The task is to determine the biaxial strain in the (0001) plane that brings the volume per atom of ZnCd3S4 (P3m1) to 22.34 Å³ within 0.06 Å³. All runs use LDA in VASP. The accessible settings are limited to -2.4, -1.2, 0, +1.2 and +2.4 %.

Run 1 at 0 %: 22.66 Å³. Status: too high. Because stretching a crystal usually gives it more volume, the search moves to -2.4 %, which yields 22.03 Å³. By a linear estimate, the target lies at about -1.2 %. Running at the nearest available setting, -1.2 %, gives 22.35 Å³. This satisfies the tolerance, so no further runs are needed. Total: three runs.